Using GFN1-xTB in tblite, I searched for the biaxial strain in the (0001) plane at which BeSe (wurtzite) has a density of 4.189 g/cm³, within 0.020 g/cm³. Calculations are possible at -3, -1.5, 0, +1.5 and +3 % only, and at no other setting.

My first run was at 0 %, and the result is 4.287 g/cm³. So far the value is too high. Since stretching a crystal usually lowers its density, I moved to +1.5 %, which gives 4.176 g/cm³. With this result the search is finished, after two runs in total.